### Finding the biaxial strain in the (0001) plane that gives ScIn3O6 (R3) the wanted volume per atom

At what biaxial strain in the (0001) plane does the volume per atom of ScIn3O6 (R3) come to 12.32 Å³, within 0.01 Å³? This is settled by calculations with VASP using PBEsol. It should be kept in mind that the available settings are limited to -2.25, -1.5, -0.75 and 0 %.

The first run, at 0 %, gives 12.50 Å³.

The result so far was too high, and since stretching a crystal usually gives it more volume, the next run used -1.5 %, which gave 12.32 Å³.

Since this meets the target of 12.32 Å³ within the tolerance, the search ended here, having required two runs in all.